**Finding the share of Al replaced by In at which Al3GaO6 (R3) reaches a target density**

Which share of Al replaced by In gives Al3GaO6 (R3) a density of 4.6 g/cm³? We accept results within 0.1 g/cm³. The calculations use SIESTA with vdW-DF-cx. The available settings are 0, 33.3, 66.7 and 100 %. Runs at any other setting are not possible.

We start at 66.7 %. The result is 6.5 g/cm³. Too high. With only one point, the direction is unclear. A run at 100 % gives 6.9 g/cm³. The last step went the wrong way. So we go to the other side, to 33.3 %. It gives 5.5 g/cm³.

Still not there. We continue in the same direction to 0 %, which gives 4.5 g/cm³. It is within the tolerance. So four runs were enough to reach the target. By interpolation, the setting for exactly 4.6 g/cm³ is about 3.3 %.